Searching crystals that contain iodine for a target band gap

Which of 8 crystals that contain iodine has a band gap of 4.54 eV, within 0.10 eV? The band gap is calculated with r2SCAN in the unnamed code, one candidate at a time.

The table lists the shortest interatomic distance for each candidate, taken from earlier calculations.

| candidate | structure | shortest distance (Å) |
|---|---|---|
| NaI | zinc blende | 3.069 |
| KI | rock salt | 3.546 |
| CuI | zinc blende | 2.608 |
| AgI | wurtzite | 2.848 |
| CsGeI3 | R3m | 2.750 |
| NaI | rock salt | 3.230 |
| KI | CsCl type | 3.717 |
| NaI | CsCl type | 3.499 |

Among crystals that contain iodine, earlier results link a larger shortest interatomic distance to a larger band gap in most cases. The search uses this. First calculated is AgI: 1.86 eV. Below the target. Next is KI (rock salt), whose shortest interatomic distance is larger at 3.546 Å, giving 4.58 eV. This crystal fits the target, and no further candidates are needed.